Matching a desired band gap among crystals of space group C222

Calculations with PBE in CP2K, one candidate at a time, are used to find which of 14 crystals of space group C222 has a band gap of 4.38 eV, allowing 0.20 eV. Before these calculations, the crystal structures had been relaxed with a different method, r2SCAN. The table below lists the mean atomic mass of each candidate, which is already known.

| candidate | mean atomic mass (u) |
|---|---|
| ZrTaNb2Si8 | 57 |
| Si2CO6 | 18 |
| TiSi2O6 | 22 |
| ZrHfGe2O8 | 45 |
| Si2SnO6 | 30 |
| ZrTa2Si6 | 69 |
| GePb2O6 | 65 |
| Hf2GeO6 | 58 |
| Ge2SnO6 | 40 |
| Ti2VWSi8 | 46 |
| GeC2O6 | 21 |
| ZrHfTi2Se8 | 83 |
| TaNb3Si8 | 57 |
| Zr3TaSi8 | 57 |

Past results for crystals of space group C222 suggest that a higher mean atomic mass mostly comes with a smaller band gap. The search leans on that tendency when picking candidates. For TaNb3Si8, the first crystal tried, the result is 0.00 eV. Being too low, the result points towards a lower mean atomic mass, so Si2CO6 is tried next. Its mean atomic mass is 18 u, and it yields 6.75 eV. Joining the last two results with a straight line points to a mean atomic mass of about 32 u. Among those still untried, Si2SnO6 (30 u) is nearest, and its result is 3.51 eV. Drawing a straight line through the two latest results suggests a mean atomic mass of roughly 27 u. The nearest remaining candidate is TiSi2O6, at 22 u, which yields 4.16 eV. Following a straight line through the last two points leads to a mean atomic mass of about 19 u. The best match left is GeC2O6, with 21 u, and the calculation returns 4.44 eV. GeC2O6 delivers 4.44 eV, within range of 4.38 eV, which brings the search to an end.